The question was at which biaxial strain in the (010) plane the volume per atom of NaLi2Bi3S6 (C2/m) came to 21.44 Å³, within 0.07 Å³. This was answered by PBE+D4 calculations in CP2K. The runs were limited to -1.5, 0, +1.5 and +3 %. No other settings were possible.

First run at 0 %: 21.95 Å³.

Since the value was too high and stretching a crystal usually gives it more volume, the setting was moved to -1.5 %. That run gave 21.48 Å³. That met the target within the tolerance. The search was closed after two runs.